To find where the Fermi velocity of ZrTiGe2 (Amm2) comes to 3.830 ×10⁵ m/s, within 0.004 ×10⁵ m/s, we vary the strain along [100] under uniaxial stress and calculate each setting with PBE in CP2K 2026.2. Only the settings -1.5, -0.75, 0, +0.75 and +1.5 % are available for calculation.

We start at 0 % and obtain 3.756 ×10⁵ m/s. The value falls short, but a single point gives no direction. A second run at −0.75 % yields 3.820 ×10⁵ m/s. The change moved the result toward the target but not all the way. A run at −1.5 % gives 3.830 ×10⁵ m/s. This result lies close enough to the target of 3.830 ×10⁵ m/s, and the search ends after three runs.